**The share of Al replaced by Ga at which Al2O3 (C2/m) reaches the wanted lattice parameter a**

In this part we want to find the share of Al replaced by Ga at which the lattice parameter a of Al2O3 (C2/m) reaches 12.03 Å, within 0.02 Å. To answer this we ran calculations with PET-OMAD-S in UPET. Our choice was restricted to the settings we could actually run, which were 0, 25, 50, 75 and 100 %.

We started at 100 % and got 12.29 Å. The value from the first run, at the extreme setting, was too high. With only one direction left to go, we moved on to 75 %. This run gave 12.16 Å. The linear estimate from the last two runs is about 50 %. We used 50 %, the nearest available setting, which gives 12.03 Å. That is within the tolerance, so the search stops here.